**Finding the shear strain between [001] and [110] that gives GaP (zinc blende) a chosen band gap**

Let us ask at what shear strain between [001] and [110] the band gap of GaP (zinc blende) equals 1.861 eV, allowing a tolerance of 0.020 eV. The answer comes from calculations with r2SCAN, made in VASP 6.6.1. For this question the available settings are 0, +1.5, +3 and +4.5 %, and the answer must be drawn from among them.

A first calculation at +1.5 % yields 1.776 eV. This is too low, and a single run does not tell us in which direction to move, so a second run is made at +4.5 %. It gives 1.526 eV. A linear estimate from the last two runs places the target near +0.5 %. We take the nearest available setting, 0 %, and obtain 1.850 eV. The target of 1.861 eV is thus met within the tolerance, and the search ends.

The following table summarizes the runs just described, listed in the order in which they were made.

| strain (%) | band gap (eV) |
|---|---|
| 1.5 | 1.776 |
| 4.5 | 1.526 |
| 0 | 1.850 |